The aim is to identify, among 13 crystals that contain aluminium, a crystal whose formation energy is -0.503 eV/atom within 0.020 eV/atom. Calculations with PBEsol in the unnamed plane-wave code are performed on one candidate at a time.

For all candidates, the mean atomic mass is available beforehand and appears in the table that follows.

\begin{tabular}{lrr}
\hline
candidate & structure & mean atomic mass (u) \\
\hline
SrHfAl2O6 & Imm2 & 41.61 \\
Ba10Al10InBi & Pmm2 & 89.41 \\
Al2AsP & Pmn2\_1 & 39.96 \\
Al3Au & P6\_3/mmc & 69.48 \\
TiTaAl6 & P4/mmm & 48.84 \\
NbAlRhW & P4mm & 101.66 \\
AlGa3In2N6 & P1 & 45.82 \\
Al6Cu5Ag & Pmmm & 48.96 \\
AlAg7 & Fm-3m & 97.76 \\
Al2AgAu & P-1 & 89.70 \\
AlGa4P2N3 & R3m & 40.98 \\
Al2CuAg & Pmmm & 56.34 \\
LiAlTe2 & I-42d & 72.28 \\
\hline
\end{tabular}

In crystals that contain aluminium, a higher mean atomic mass has usually been associated with a higher formation energy. This observation, limited to crystals that contain aluminium, guides the order in which candidates are examined. The first candidate is Al6Cu5Ag, and its formation energy comes out at -0.139 eV/atom. As the result is too high, AlGa4P2N3 is chosen next, its mean atomic mass of 40.98 u being lower. It produces -0.419 eV/atom. This result is too high, so a crystal with a lower mean atomic mass is taken next: Al2AsP, whose mean atomic mass is 39.96 u. It gives -0.505 eV/atom. Accordingly, this is the crystal sought, and no further candidates need to be examined.